The goal is the share of Na replaced by Li that brings the band gap of NaI (rock salt) to 4.1 eV, within 0.1 eV. We calculate with LDA (VWN) in FLEUR MaX-R8.1. All structures use geometries that r2SCAN relaxed beforehand. For this question, the data set offers runs at 0, 25, 75 and 100 % and nowhere else.

Starting at 75 %, the calculation gives 3.8 eV.

Too low, but one run leaves the direction unknown. We therefore run at 100 %, which yields 4.1 eV. The target, 4.1 eV, is reached within the tolerance, and the search stops.